A target minimum direct gap among crystals that contain selenium

We are looking among 12 crystals that contain selenium for one with a minimum direct gap of 3.2 eV, give or take 0.1 eV. Each candidate is calculated separately with revTPSS in VASP. The crystal structures were relaxed beforehand with r2SCAN, a different method from the one used here.

This table gives the known mean atomic mass for every candidate.

| candidate | structure | mean atomic mass (u) |
|---|---|---|
| Pb2SeS | R-3m | 131.4 |
| ZnCdSeS | Pmm2 | 72.2 |
| Mg4Se3S | P-6m2 | 45.8 |
| SrMgSe2 | P4/mmm | 67.5 |
| Pb2SeS | P4/mmm | 131.4 |
| CdSe | wurtzite | 95.7 |
| ZnCdTeSe | R3m | 96.1 |
| Mg4Hg2Te4SeS | C2 | 93.3 |
| Mg5Se2S3 | I-4m2 | 37.6 |
| MgCdSeS | Pmm2 | 61.9 |
| Zn5TeSe4 | I-4m2 | 77.0 |
| SnPb2Te2Se | Imm2 | 144.5 |

Among crystals that contain selenium, a higher mean atomic mass has mostly gone with a smaller minimum direct gap in earlier results. That guides which candidate we try. Starting with SnPb2Te2Se, we get 0.2 eV. Since that is too low, we choose Mg5Se2S3, with a lower mean atomic mass of 37.6 u, and obtain 3.2 eV. This is the crystal we were after, found after two runs.